### Finding the pressure that gives Pd3Pt2Si3Ge2 (P3m1) a set volume per atom

The pressure is sought at which the volume per atom of Pd3Pt2Si3Ge2 (P3m1) comes to 16.03 Å³ (tolerance 0.05 Å³). Method: PBEsol in VASP. The available settings are 0, 2.5, 5 and 10 GPa, and no others.

Start at 0 GPa, which gives 16.61 Å³.

Value too high. Since pressure lowers the volume per atom, next: 5 GPa, giving 16.01 Å³.

The result is close enough to 16.03 Å³, so the search is complete after two runs.

Exactly 16.03 Å³ would need about 4.83 GPa, by interpolation between runs.